At what pressure does the volume per atom of WTeS (P-6m2) come to 18.806 Å³, within 0.080 Å³? This is answered by calculations with LDA, carried out in VASP. Within this data set, results can only be looked up at 0, 1.5, 3 and 6 GPa.

The first setting tried is 0 GPa, and the result is 20.428 Å³.
We know that pressure lowers the volume per atom. With the value so far too high, the next run is placed at 3 GPa. It gives 19.413 Å³.
Following a straight line through the two most recent runs, the target would be met at roughly 4.8 GPa. At 6 GPa, the nearest setting, the result is 18.755 Å³.
The result is within the tolerance, so the search stops here.